For ZrHfO4 (Pc), the biaxial strain in the (010) plane is varied until the density comes within 0.010 g/cm³ of 7.922 g/cm³, with each setting calculated in MACE 0.3.16 at the MACE-MPA-0 level. Only the settings 0, +0.75, +1.5 and +2.25 % are available for runs.

At +1.5 %, a value of 7.842 g/cm³ is obtained in the first run. Because stretching a crystal usually lowers its density and the current value is too low, +0.75 % is chosen for the next run. It yields 7.922 g/cm³. The search therefore ends, the target of 7.922 g/cm³ having been reached within the tolerance after two runs.